# Matching a target substitution energy within sulfur-doped crystals

Among 10 sulfur-doped crystals, I searched for one with a substitution energy of 3.3 eV, to within 0.1 eV, calculating candidates one by one with r2SCAN in the unnamed plane-wave code. From earlier calculations I already have the change in volume per atom for every candidate, listed below.

<table>
<tr><th>candidate</th><th>crystal structure</th><th>defect</th><th>change in volume (%)</th></tr>
<tr><td>Ga2HgSe4</td><td>I-4</td><td>S-doped, cell of 35 atoms</td><td>-0.64</td></tr>
<tr><td>Ti3Se4</td><td>P6_3/m</td><td>S-doped, cell of 28 atoms</td><td>-0.70</td></tr>
<tr><td>K3I2Cl</td><td>P-3m1</td><td>S-doped, cell of 24 atoms</td><td>-2.09</td></tr>
<tr><td>Nb2AsP</td><td>Imm2</td><td>S-doped, cell of 36 atoms</td><td>-0.65</td></tr>
<tr><td>LaCuO3</td><td>R-3c</td><td>S-doped, cell of 40 atoms</td><td>3.18</td></tr>
<tr><td>Zr2CN</td><td>Pmmm</td><td>S-doped, +3% biaxial strain in the (100) plane, cell of 32 atoms</td><td>1.39</td></tr>
<tr><td>In2SbAs</td><td>I-42d</td><td>S-doped, cell of 32 atoms</td><td>0.42</td></tr>
<tr><td>Ag4TeSe5</td><td>I4/m</td><td>S-doped, cell of 30 atoms</td><td>-0.50</td></tr>
<tr><td>Ta4NbC4</td><td>I4/m</td><td>S-doped, cell of 36 atoms</td><td>2.23</td></tr>
<tr><td>CaF2</td><td>fluorite</td><td>S-doped, cell of 48 atoms</td><td>3.45</td></tr>
</table>

For sulfur-doped crystals, earlier results suggest that the substitution energy is mostly higher when the change in volume per atom is larger. I pick the next candidate with this in mind.

I start with S-doped K3I2Cl, which gives 2.8 eV. Too low, so I move to a larger change in volume per atom and pick S-doped Nb2AsP (-0.65 %). The result is -0.9 eV. S-doped Nb2AsP did not behave as the rule of thumb predicts and moved the value away from the target. I conclude that the change in volume per atom is not everything and continue. To bring the value up I go to a larger change in volume per atom: S-doped Ta4NbC4 at 2.23 % gives 1.7 eV. To bring the value up I go to a larger change in volume per atom: S-doped CaF2 at 3.45 % gives 7.6 eV. Going by a straight line through the last two results, the target lies near a change in volume per atom of 2.56 %. The closest remaining candidate is S-doped LaCuO3, at 3.18 %, which gives 3.3 eV. I stopped here, since this crystal fits the target of 3.3 eV.